Among 8 crystals of space group C2, one with a band gap of 6.8 eV ± 0.1 eV is to be found. HSE06@PBE calculations in GPAW are made for one candidate at a time. The calculations were done on structures that had previously been relaxed with r2SCAN.

Already available for all candidates is the mean atomic mass, as listed below.

| candidate | mean atomic mass (u) |
|---|---|
| Zr4Se7S | 79.15 |
| LaTa2AlO8 | 54.65 |
| Al3InAg4Te8 | 103.00 |
| Si3Sn3N8 | 39.46 |
| Si2GeO6 | 24.98 |
| LaTa2AlS8 | 65.36 |
| Ge3SnO7 | 40.78 |
| AlAgTeS | 73.63 |

Previous calculations on crystals of space group C2 mostly show a smaller band gap for those with a higher mean atomic mass. The search was guided accordingly. A first calculation for Zr4Se7S yields 2.6 eV. Since the value is too low, a lower mean atomic mass is looked for. Si2GeO6 (24.98 u) is chosen and gives 6.8 eV. The target of 6.8 eV is met within the tolerance, so this crystal is the one that was looked for.